A screen of crystals that contain oxygen for a chosen elastic constant C13

To find a crystal among 13 crystals that contain oxygen with an elastic constant C13 of 49.6 GPa to within 3.0 GPa, sequential SevenNet-0 calculations were carried out in SevenNet 0.13.0. The following table lists the candidates together with their volume per atom, taken from earlier calculations.

| candidate | structure | volume per atom (Å³) |
|---|---|---|
| DyY2ClO4 | P4/mmm | 17.1 |
| Bi2O3 | P-3m1 | 15.7 |
| MgZn5O6 | R3 | 12.4 |
| Sr2HfTiO6 | P4/mmm | 13.3 |
| MgScGaO4 | R3m | 11.6 |
| SrY2B2O7 | R32 | 18.7 |
| Sr2Ti2P2OF2 | I4/mmm | 16.5 |
| HfZn2PbO6 | R3 | 12.3 |
| Ba4CaO5 | I4/mmm | 20.7 |
| SrCaCr2O4 | I4/mmm | 13.7 |
| Ce2NbVO8 | I-4 | 13.2 |
| ZrTiGe2O6 | R3m | 13.8 |
| In2O3 | R-3 | 14.1 |

Candidates were chosen according to earlier findings for crystals that contain oxygen, in which a larger volume per atom mostly accompanied a lower elastic constant C13. We began with DyY2ClO4, which gave 19.5 GPa. As the result was too low, In2O3 followed, with a smaller volume per atom of 14.1 Å³. It gave 65.5 GPa. From a straight line through the two latest results, the target was expected near a volume per atom of 15.1 Å³. We therefore calculated Bi2O3, with 15.7 Å³, and obtained 86.6 GPa. Against the expected tendency, Bi2O3 gave a value further from the target. The volume per atom was therefore not the only factor, and the search went on. As the result was too high, Sr2Ti2P2OF2 followed, with a larger volume per atom of 16.5 Å³. It gave 51.1 GPa. This value fell within the tolerance, so the crystal was accepted and the search was concluded.